We want to find the pressure at which Al3Ga3WO12 (R3) has a band gap of 3.17 eV, allowing 0.01 eV either way. Each run is a calculation with LDA in VASP 6.6.1. Runs are available at 0, 3, 6 and 9 GPa and at no other settings.

Starting at 0 GPa, the calculation returns 3.07 eV.

The value from the first run, made at the end of the range, is too low. The remaining settings all lie on one side, so 6 GPa comes next. It yields 3.14 eV.

From a linear estimate through the last two runs we get about 8.6 GPa, so we run at the nearest available setting, 9 GPa. It gives 3.17 eV.

This result is close enough to the target, so the search stops after three runs.